Search over biaxial strain in the (001) plane for Hf3PbO8 (Immm). Goal: volume per atom = 12.17 Å³ within 0.03 Å³. Runs: PBEsol, VASP 6.6.1. Runs are available only at -3, -2, -1 and 0 %.

Initial setting 0 %, result 12.78 Å³. The result is too high, and stretching a crystal usually gives it more volume. That points to -1 %, which was run next and gives 12.57 Å³. From a linear fit to the last two runs, target near -2.9 %. Closest setting -3 % gives 12.17 Å³. That meets the tolerance. No further runs needed.